This search looks for the pressure that brings the lattice parameter c of Sr2HfTiO6 (P4/mmm) to 3.98 Å within 0.01 Å. All runs use PBEsol in Quantum ESPRESSO. We can run the calculations at 0, 3, 6 and 12 GPa, and at no other settings.

A first run at 0 GPa comes out at 4.02 Å. The value so far is too high. Because pressure usually shortens the lattice parameters, the next run uses 6 GPa, which gives 3.98 Å. Here the result falls within the tolerance around the target 3.98 Å, and the search ends.